### Shear strain between [001] and [110] as a means to set the band gap of Si (diamond)

At which shear strain between [001] and [110] does the band gap of Si (diamond) come to 0.43 eV, within 0.02 eV? This is answered with PBEsol in Elk 10.4.9. Values can be obtained at 0, +1.5, +3 and +4.5 %, but not in between.

The first setting is 0 %. It gives 0.48 eV.

Too high a result at the end of the range leaves only one direction open. The first run gave such a result. The next run therefore uses +1.5 %. It yields 0.40 eV. Between 0 % and +1.5 % there is no further setting. The target of 0.43 eV falls between their results, but neither lies within the tolerance. So the search stops here. The closer one is +1.5 %, giving 0.40 eV. A linear estimate places the target at about +0.9 %.